This section finds the biaxial strain in the (110) plane at which LaIrP (I4_1md) has a maximum zone-centre phonon frequency without LO shift of 340.0 cm⁻¹, within 1.0 cm⁻¹. The runs use r2SCAN in the unnamed code. The calculations cover only the settings -2.25, -1.5, -0.75 and 0 %.

The search starts at 0 %. This gives 332.2 cm⁻¹. Too low a result at the end of the range leaves only one direction open. The first run gave such a result. The next run therefore uses -1.5 %. It yields 347.6 cm⁻¹.

A straight line through the last two points crosses the target at about -0.76 %. The run at -0.75 %, the nearest setting, gives 340.2 cm⁻¹. This lies close enough to the target of 340.0 cm⁻¹. The search stops after three runs.